Problem: which of the 8 crystals with the Heusler structure has an elastic constant C11 of 369.55 GPa, to within 10.00 GPa? The elastic constant C11 is calculated with r2SCAN+rVV10 in VASP 6.6.1, one candidate at a time.

The following table lists the volume per atom for each candidate, taken from earlier calculations.

| candidate | volume per atom (Å³) |
|---|---|
| Lu2MgIn | 24.4 |
| AlRu2W | 14.1 |
| TaAlRu2 | 14.5 |
| AlRu2Mo | 14.0 |
| Lu2MgGa | 22.3 |
| Al2AuPd | 14.9 |
| Lu2MgAl | 22.8 |
| TiAlRu2 | 13.8 |

For crystals with the Heusler structure, earlier results show the elastic constant C11 is mostly lower where the volume per atom is larger. That points the way.

The first candidate is Lu2MgIn. Its elastic constant C11 comes out at 72.84 GPa. Too low, so Al2AuPd is tried next, with its smaller volume per atom of 14.9 Å³. Result: 186.93 GPa. Too low. We therefore take TiAlRu2, whose volume per atom is smaller (13.8 Å³), and obtain 371.84 GPa. Result: TiAlRu2 gives 371.84 GPa, which meets the target. Three runs were needed in all.